Searching crystals that contain cadmium for a target volume per atom

Which of these 12 crystals that contain cadmium reaches a volume per atom of 26.638 Å³, to within 0.700 Å³? To find out, we run PBEsol calculations in GPAW, one crystal after another.

Each candidate's mean atomic mass is available from the outset and is listed below.

```
candidate,structure,mean atomic mass (u)
CdSnSbP,R3m,96
CdPbSb4O12,P-31m,55
Cd2HgS3,I-4m2,87
Cd4CuAs3,P-6m2,92
K4CdP2,R-3m,47
CdCO,I2_12_12_1,47
CdAgAsO4,Cmcm,51
ZnCdF4,Cmmm,42
CaCd2P2,P-3m1,65
TaVCdO6,P-1,49
Li2CdPb,Heusler,83
In2CdS4,Ama2,67
```

For crystals that contain cadmium, earlier calculations suggest that mean atomic mass and volume per atom tend to rise together. The choice of the next candidate follows this trend. We start with CdAgAsO4, which gives 13.353 Å³. That is too low, so we move to a crystal with a higher mean atomic mass: Cd4CuAs3, at 92 u. It gives 21.257 Å³. Too low, so we pick a candidate with a higher mean atomic mass. CdSnSbP has 96 u and gives 29.690 Å³. Summary of the search: the results so far, together with the rule that steered it, place the wanted mean atomic mass between 92 u and 96 u. None of the candidates left untried falls within those bounds, so the search ends with no match. The closest value came from CdSnSbP, at 29.690 Å³.